We are looking for a crystal among 14 crystals that contain iron whose formation energy is -0.4764 eV/atom to within 0.0700 eV/atom. The formation energy is calculated for one candidate after another, using PBE in GPAW. To guide the search, we can use the mean atomic mass of each candidate, which is already known and given in the table.

```
candidate           mean atomic mass (u)
Fe2Co2Ni7Pt (Pmm2)                  69.6
FeCo5Pt6 (Cmmm)                    126.7
Ba2FeNiO6 (P4/mmm)                  48.5
LaFe2BiO6 (R3)                      55.6
NaFeSn (P6_3/mmc)                   65.8
ScInFeS4 (Imma)                     49.1
FeB (Pnma)                          33.3
Fe3Ni2 (R-3m)                       57.0
HfFe2SnSb (I4mm)                   106.1
Fe2Co7Ni (P3m1)                     58.3
GaFe4S8 (F-43m)                     42.3
FePdAs (P-62m)                      79.1
FeNiP (Pm)                          48.5
Fe2CoNi2Pt5 (P4mm)                 126.3
```

Our choice was guided by earlier results for crystals that contain iron, which show that those with a higher mean atomic mass mostly also have a higher formation energy.

We begin the search with FeCo5Pt6 and obtain a formation energy of -0.1018 eV/atom. That lies above the target, so we move to Fe2CoNi2Pt5, which has a lower mean atomic mass of 126.3 u. The calculation gives -0.1474 eV/atom. We need to bring the value down, so the next crystal should have a lower mean atomic mass. We pick HfFe2SnSb (106.1 u) and get 0.1344 eV/atom. Against the rule of thumb, HfFe2SnSb takes us further from the target. The mean atomic mass is clearly not the whole story, but the search goes on. We need to bring the value down, so the next crystal should have a lower mean atomic mass. We pick FePdAs (79.1 u) and get -0.0077 eV/atom. Since we are above the target, we look for a lower mean atomic mass. For Fe2Co7Ni it is 58.3 u, and the result is 0.0367 eV/atom. The result for Fe2Co7Ni moved away from the target, against the rule of thumb. So the mean atomic mass is not all that counts, and we continue the search. We need to bring the value down, so the next crystal should have a lower mean atomic mass. We pick GaFe4S8 (42.3 u) and get -0.4199 eV/atom. This crystal is therefore the one we set out to find, with -0.4764 eV/atom as the target, and no further candidates needed checking.